# Setting biaxial strain in the (10-10) plane to reach a chosen electronic permittivity in ScGaN2 (R-3m)

The aim is to find the biaxial strain in the (10-10) plane at which ScGaN2 (R-3m) attains an electronic permittivity of 9.152 (tolerance 0.005). Calculations with PBE in VASP 6.6.1 are used to answer this. Calculations are available only at the following settings: -0.5, 0, +0.5 and +1 %.

Starting at 0 %, the value obtained is 9.079. This is too low. As a single run does not show which direction to take, a second run is made at −0.5 %. It gives 9.043. On a linear estimate from the last two runs, about +1.01 % is required. The run at +1 %, closest to this, gives 9.151. This lies within the tolerance, and the search ends here.